**Search among crystals of space group C2/m for a target band gap**

Which of 12 crystals of space group C2/m has a band gap of 7.11 eV, within 0.30 eV? The band gap is calculated with G0W0@PBE in VASP, one candidate at a time. All calculations used structures relaxed earlier with PBE.

Known mean atomic mass of the candidates:

| candidate | mean atomic mass (u) |
|---|---|
| Ta2O5 | 63.1 |
| Si2Ge | 42.9 |
| Mg5Te3Se2 | 66.2 |
| Sc2Si2O7 | 23.5 |
| ScAlN2 | 25.0 |
| LaTaPb2O6 | 83.0 |
| Si | 28.1 |
| Li3Al2GaO6 | 20.0 |
| Li2As3 | 47.7 |
| MgZnO2 | 30.4 |
| AlGaO3 | 28.9 |
| Si3GeO8 | 23.7 |

The choice is guided by earlier results for crystals of space group C2/m: a higher mean atomic mass usually comes with a smaller band gap.

The first candidate is Li3Al2GaO6, with a band gap of 7.47 eV. This is too high, so the next candidate has a higher mean atomic mass: Si3GeO8, with 23.7 u. It gives 6.15 eV. The result lies below the target, so Sc2Si2O7 is tried next, as its mean atomic mass is lower (23.5 u). It gives 7.20 eV. This is within the tolerance, and the search stops at this crystal after three runs.